**Search for a target density of states near the Fermi level among crystals of space group Cmm2**

Among 10 crystals of space group Cmm2, one is sought whose density of states near the Fermi level equals 0.7 states/eV per atom within 0.1 states/eV per atom. Each candidate is calculated in turn with PBE in VASP.

From earlier calculations, the volume per atom is known for every candidate. The values are shown below.

\begin{tabular}{lr}
\hline
candidate & volume per atom (Å³) \\
\hline
NaRu2BiO6 & 12.475 \\
Zr3HfGe2C2 & 21.118 \\
Si5GePb2 & 25.413 \\
Co7Ru & 11.192 \\
MnFeCo2 & 11.316 \\
Si5GeC2 & 15.325 \\
MnFe4Co3 & 11.400 \\
ZrSi3Ge2C2 & 16.493 \\
Ni3Pt5 & 14.086 \\
Ta3NbWMo3 & 16.916 \\
\hline
\end{tabular}

The choice is guided by earlier results for crystals of space group Cmm2, in which a larger volume per atom was mostly accompanied by a lower density of states near the Fermi level.

The calculation for Ni3Pt5, the first candidate, gives 1.6 states/eV per atom. Since the result is above the target, a crystal with a larger volume per atom is chosen next. This is Zr3HfGe2C2, whose volume per atom is 21.118 Å³, and its result is 0.8 states/eV per atom. This crystal meets the target of 0.7 states/eV per atom within the tolerance, and the search ends after two runs.